Searching crystals that contain hafnium for a given maximum zone-centre phonon frequency without LO shift

Target: a maximum zone-centre phonon frequency without LO shift of 661 cm⁻¹, with a tolerance of 20 cm⁻¹, from a pool of 16 crystals that contain hafnium. We calculate candidates one by one with PET-MAD-S 1.6 in UPET.

Earlier calculations give the mean nearest-neighbour distance of each candidate. The table below lists them.

```
candidate         structure  mean nearest-neighbour distance (Å)
HfTaN2               P4/nmm                                 2.20
HfTaAl4               F-43m                                 2.72
Hf6CN5                P-3m1                                 2.26
HfPtSi         half-Heusler                                 2.63
HfNbW4C6               P3m1                                 2.19
Zr2HfV2N5              R-3m                                 2.17
ZrHfAl4C5               R3m                                 2.08
ZrHf3Si4               Pmmm                                 2.69
HfPbO3     cubic perovskite                                 2.24
YHfC2                  R-3m                                 2.39
HfTi2N3                Immm                                 2.14
ZrHfN2                P-6m2                                 2.27
Hf2SeS                 Imm2                                 2.64
ZrHf2TiN4             I-4m2                                 2.23
HfNbN2             P6_3/mmc                                 2.23
Hf3CN2                 C2/m                                 2.26
```

Earlier results for crystals that contain hafnium show that those with a larger mean nearest-neighbour distance mostly have a lower maximum zone-centre phonon frequency without LO shift. We use this to choose the next candidate. For YHfC2, the first candidate, the maximum zone-centre phonon frequency without LO shift is 585 cm⁻¹. Too low, which points to a smaller mean nearest-neighbour distance. ZrHfN2, at 2.27 Å, gives 648 cm⁻¹. So this crystal is the one we were looking for.